## Finding the strain along [0001] under uniaxial stress that gives BN (wurtzite) the maximum zone-centre phonon frequency without LO shift we want

This example shows how to search for the strain along [0001] under uniaxial stress that brings the maximum zone-centre phonon frequency without LO shift of BN (wurtzite) to 1113 cm⁻¹, within 1 cm⁻¹. Each run is a PBEsol calculation in Quantum ESPRESSO 7.5. Each calculation has to use one of the settings listed here: -1, 0, +1 and +2 %.

Starting at -1 %, we obtain 1124 cm⁻¹. Our first run sat at one end of the range of settings, and the value it gave was too high. The only way forward is towards the other end, so we try 0 % next and obtain 1116 cm⁻¹. That step was in the right direction but fell short, so we continue to +2 %, which gives 1103 cm⁻¹. Because the target sits between the results at 0 % and +2 %, we run at +1 % next. The result is 1109 cm⁻¹. No setting meets the tolerance. The target of 1113 cm⁻¹ falls between the results for 0 % and +1 %, which are next to each other in the list of settings. Of these, 0 % comes closest, giving 1116 cm⁻¹. Drawing a straight line between the two results suggests the target would be reached at roughly +0.4 %.